In this exercise, the Young's modulus of 10 crystals of three elements is calculated one candidate at a time, using MACE-MPA-0 in MACE, until one comes within 10.0 GPa of 339.6 GPa. From previous calculations we already know the volume per atom of each candidate. These values are collected in the following table.

```
candidate     structure  volume per atom (Å³)
Al2RhRu         Heusler                  13.5
TiVN             P4/nmm                  11.0
Pd2SeO             Fmmm                  16.8
Ga3In5N8            P-4                  14.3
Si3GeSn2          I-4m2                  25.5
NiCu2Pt            Pmm2                  12.7
TaPtSi     half-Heusler                  17.6
W3MoB8             P3m1                   9.3
FeCoB              Pbcm                   8.8
Si2Ge3Sn           Imm2                  23.8
```

For crystals of three elements, previous calculations suggest that as the volume per atom rises, the Young's modulus tends to fall. We choose the next candidate on that basis.

The first candidate is Si2Ge3Sn, whose Young's modulus comes out at 79.2 GPa. To bring the value up, we pick a crystal with a smaller volume per atom: Ga3In5N8, at 14.3 Å³. This gives 153.0 GPa. Since the value is too low, we try FeCoB, whose volume per atom is smaller at 8.8 Å³. The result is 362.8 GPa. The last two results, joined by a straight line, point to a volume per atom near 9.4 Å³. We therefore try W3MoB8 (9.3 Å³), the nearest remaining candidate, and obtain 486.6 GPa. The rule of thumb fails here: W3MoB8 lies further from the target than before. The volume per atom is not all that counts, and the search continues. Since the value is too high, we try Al2RhRu, whose volume per atom is larger at 13.5 Å³. The result is 341.7 GPa. As this falls within the tolerance, the search ends with this crystal, after five runs in total.